This memo describes a search for the biaxial strain in the (001) plane at which Al2B3N5 (C2) has a strain normal to the plane of -1.80 %, within 0.20 %. Each run is a calculation with PBEsol in VASP. The available settings are limited to -3, -1.5, +1.5 and +3 %, and no runs are possible between or beyond them.

The first run, at +1.5 %, gives -0.84 %. The value so far is too high. Since a crystal that is stretched in a plane usually gets thinner across it, the next run moves to +3 %, which gives -1.67 %. This is within the tolerance, so the search ends here after two runs.